The question is at which pressure the volume per atom of KBiO2 (R-3m) reaches 16.0 Å³, within 0.1 Å³. I answered it with PBE calculations in GPAW. Settings other than 0, 5, 10 and 15 GPa cannot be run.

At 0 GPa, the first run gives 18.0 Å³. The value so far is too high. Since pressure lowers the volume per atom, the next run was 10 GPa, which gave 16.0 Å³. This meets the target of 16.0 Å³ within the tolerance, and the search stops after two runs.